I want to find the biaxial strain in the (010) plane at which CoNi7Si4Ge4 (Pm) has an in-plane stress of -3.18 GPa, within 0.20 GPa. For this I use PBEsol in VASP 6.6.1. Runs are possible at -2, -1, +1 and +2 %, and at no other settings.

The first run, at +2 %, gives 1.05 GPa. Since the value is too high and more stretching needs more tensile stress, I shift to +1 %. The result there is 0.57 GPa. The last step went the right way but not far enough, so I go on to -2 %. This gives -3.25 GPa. This is near enough to -3.18 GPa, and the search is finished.